Sought: the strain along [100] under uniaxial stress at which AlAgSe2 (I-42d) has a uniaxial stress of -0.322 GPa, within 0.060 GPa. Calculations with PET-OMAD-S in UPET 0.3.1. Of all settings, only -2, -1, +1 and +2 % can be used for runs.

At +2 %: 0.648 GPa. -1 % comes next, because the value is too high and more stretching needs more tensile stress. It yields -0.302 GPa. The search is complete after two runs, as this result lies within tolerance.